This search looked for a crystal among 13 crystals that contain silicon whose effective hole mass was 3.39 mₑ to within 0.09 mₑ. Each candidate was calculated separately with PBE in CP2K. Values of band gap for each candidate, taken from earlier calculations, were as follows.

\begin{tabular}{lrr}
\hline
candidate & structure & band gap (eV) \\
\hline
WSi2PbO8 & Pm & 0.62 \\
SiGe2SnO8 & P3 & 2.67 \\
Si11Ge3 & Imm2 & 0.52 \\
HfSi2Ge2SnN8 & Pm & 1.76 \\
Mg2Zn2Si4P5N3 & P1 & 1.11 \\
ZrSi2SnO8 & I-4m2 & 2.19 \\
Sr2CaGa3Si3H3 & R3 & 0.49 \\
HfSi2SnO8 & Pmmm & 1.66 \\
YAlSi2O7 & C2 & 4.79 \\
HfSi2GeO8 & P1 & 3.79 \\
HfSi2GeO8 & Imm2 & 2.34 \\
SiGe & Pmm2 & 0.43 \\
TiSi4C5 & R3m & 1.12 \\
\hline
\end{tabular}

Candidates were picked using a trend seen in earlier results for crystals that contain silicon, where those with a larger band gap mostly showed a larger effective hole mass.

The first calculation, for ZrSi2SnO8, gave 2.36 mₑ.

Being too low, the value called for a crystal with a larger band gap. HfSi2GeO8 (P1), at 3.79 eV, was chosen and gave 3.45 mₑ.

With a result within the tolerance around the target of 3.39 mₑ, this crystal was taken as the match after two runs.